Which of the 11 crystals of four elements has a volume per atom of 13.1 Å³, to within 0.8 Å³? Calculations with r2SCAN in the unnamed code answer this, taking one candidate at a time. The following table gives the known mean atomic mass of all candidates.

| candidate | structure | mean atomic mass (u) |
|---|---|---|
| GaCdSbTe | R3m | 108 |
| Lu2Si3N4O3 | P-42_1m | 45 |
| CuPb3Te2Se2 | Pm | 137 |
| ZnBeGe2N4 | I-4 | 34 |
| NiCuPd2Sn4 | C2/m | 101 |
| Lu2MgHfO6 | R3 | 65 |
| Si5GeSnC | Cm | 43 |
| GaInSbAs | R3m | 95 |
| Ti3VAl2N2 | P3m1 | 35 |
| TiAl2GaSb4 | P-4m2 | 82 |
| Hf4TiC2N3 | R3m | 83 |

The choice is guided by earlier results for crystals of four elements, in which a higher mean atomic mass was mostly accompanied by a larger volume per atom. GaCdSbTe is calculated first. Its volume per atom is 31.8 Å³. The value is above the target, which calls for a lower mean atomic mass. Ti3VAl2N2, at 35 u, gives 12.7 Å³. The tolerance is met, and this crystal is the one looked for. The search took two runs.